Search over biaxial strain in the (001) plane for CsPbF3 (cubic perovskite), target volume per atom 23.354 Å³ within 0.070 Å³, using WC in SIESTA. Only -2, -1, 0, +1 and +2 % are available as settings.

At 0 % the result is 22.658 Å³. Value too low. Because stretching a crystal usually gives it more volume, the search moves to +2 %. Result: 23.391 Å³.

This lies within tolerance. No further runs are needed. An interpolation between runs puts exactly 23.354 Å³ at about +1.90 %.